The pressure at which the lattice parameter a of Rb4CuPBr3 (P-6m2) reaches 9.5809 Å within 0.0300 Å is sought. It is determined by PBE calculations with GPAW. Only 0, 0.5, 1 and 2 GPa are supported as settings for new runs.

The first run, at 0 GPa, gives 10.1500 Å. It is known that pressure usually shortens the lattice parameters. With the current value too high, 1 GPa was therefore chosen next, and 9.8274 Å was obtained. A straight line through the last two runs reaches the target at about 1.76 GPa. The nearest available setting is 2 GPa, which gives 9.5795 Å. This result lies within the tolerance of the target value, so no further runs were made.